The question here is which of the 12 crystals that contain carbon comes to a static permittivity of 6.59, to within 0.40. Calculations are done one candidate at a time, with r2SCAN in the unnamed plane-wave code. Values of minimum direct gap from earlier calculations are listed for every candidate below.

| candidate | minimum direct gap (eV) |
|---|---|
| MgCO3 (R-3c) | 6.428 |
| Si4SnC5 (I-4) | 2.494 |
| GeC (zinc blende) | 3.755 |
| MgC2 (C2/m) | 4.030 |
| Y2C3N6 (C2/m) | 2.967 |
| KCdCO3F (P-6m2) | 2.680 |
| CaCO3 (R-3c) | 5.910 |
| YAlCO (P6_3mc) | 2.496 |
| SiCN2 (Pmn2_1) | 2.671 |
| KSrCO3F (P-6m2) | 4.723 |
| ZrSiC2 (R3m) | 1.300 |
| MgCN2 (R-3m) | 5.197 |

The choice was guided by earlier results for crystals that contain carbon: where the minimum direct gap is larger, the static permittivity is mostly lower. YAlCO is calculated first and gives 17.39. To bring the value down, a candidate with a larger minimum direct gap is needed. MgCO3, whose minimum direct gap is 6.428 eV, gives 6.52. As this is close enough to the target of 6.59, no further crystals were examined.